Our goal is a crystal with a volume per atom of 11.13 Å³, within 0.40 Å³, chosen from 9 crystals of four elements. The calculations use PBEsol in VASP, and we run them for one candidate at a time. The table below lists the mean atomic mass of each candidate, which is already known:

```
candidate            mean atomic mass (u)
YSc4AlN6 (Pm)                        31.6
HfSiGe4N8 (R3m)                      43.5
HfAuSiP (P4/nmm)                    108.6
NbPt4W6Mo (Pm)                      172.7
Ni2Ru2SiGe3 (Pm)                     70.7
ZrHfV2O8 (C222)                      41.6
TiNbW2O8 (P2/m)                      53.0
AlGaCu2Se4 (P222_1)                  67.5
Cs2ScAsSe (P-6m2)                    92.9
```

Among crystals of four elements, a higher mean atomic mass mostly goes together with a larger volume per atom, as earlier results show. This gives us a useful hint for choosing the next candidate. Our first choice is NbPt4W6Mo, and the calculation gives 15.57 Å³. Since the value exceeds the target, the next candidate should have a lower mean atomic mass. The calculation for HfAuSiP, whose mean atomic mass is 108.6 u, gives 16.48 Å³. The result for HfAuSiP does not follow the rule of thumb and moves away from the target. So we should not rely on the mean atomic mass alone. The search continues. To bring the value down, a crystal with a lower mean atomic mass is needed. Cs2ScAsSe, with a mean atomic mass of 92.9 u, gives 38.91 Å³. Here the rule of thumb fails: Cs2ScAsSe takes us away from the target. The mean atomic mass is a useful guide, but not the only thing that counts. We go on to the next step. To bring the value down, a crystal with a lower mean atomic mass is needed. YSc4AlN6, with a mean atomic mass of 31.6 u, gives 11.32 Å³. We can stop here: this crystal meets the target of 11.13 Å³.